### Finding the pressure that gives KNbO3 (R3m) a chosen minimum direct gap

We want to know at which pressure the minimum direct gap of KNbO3 (R3m) comes to 2.729 eV, allowing a deviation of 0.020 eV. Calculations with PW91 in SIESTA give the answer. Keep in mind that the settings are fixed in advance. Only 0, 2, 4 and 6 GPa can be used.

The search begins with a run at 4 GPa, which gives 2.832 eV. We are above the target, but one run cannot tell us the direction. A second run at 6 GPa gives 2.732 eV. This meets the tolerance, and the search finishes.